Using r2SCAN in the unnamed code, we look for the pressure that brings the lattice parameter a of LaOs4Sb12 (Im-3) to 9.307 Å, allowing a tolerance of 0.010 Å. No settings other than 0, 2, 4, 6 and 8 GPa were considered in the runs.

The search opens with a run at 0 GPa, which gives 9.367 Å.

The current value is too high, and the physics offers a clear guide here: pressure usually shortens the lattice parameters. Following this, the search turns to 2 GPa, where the value is 9.312 Å. With the result now inside the tolerance, the search ends. It required two runs in all.